Sought: the biaxial strain in the (0001) plane that brings the effective hole mass of ScFeBi2O6 (R3) to 3.266 mₑ, within 0.010 mₑ. Each run uses PBEsol in GPAW 26.7.0. The available settings are 0, +1, +2 and +3 %. No other setting can be run.

At 0 %, the first calculation gives 3.062 mₑ. The search began at the limit of the available settings, and the result there was too low. With only one direction left open, the next run took +2 % and returned 3.210 mₑ.

A straight line through the last two runs reaches the target at about +2.8 %. The nearest available setting, +3 %, gives 3.268 mₑ. That result is within the tolerance, and the search stops after three runs.